At what share of O replaced by S does Ca3SiO (Imma) reach a lattice parameter c of 6.74 Å, within 0.01 Å? Calculations with HSE06 in the unnamed code can answer that, as follows. Of all the settings one might want, only 0, 8.33, 12.5 and 25 % can actually be computed.

The first calculation is at 12.5 % and yields 6.78 Å. This is too high. One run does not show which direction to move in, so the second run is at 0 %, giving 6.67 Å. A straight line through the last two runs reaches the target at about 8.0 %. The nearest available setting is 8.33 %, which gives 6.74 Å. This result is close enough to 6.74 Å, and the search ends after three runs.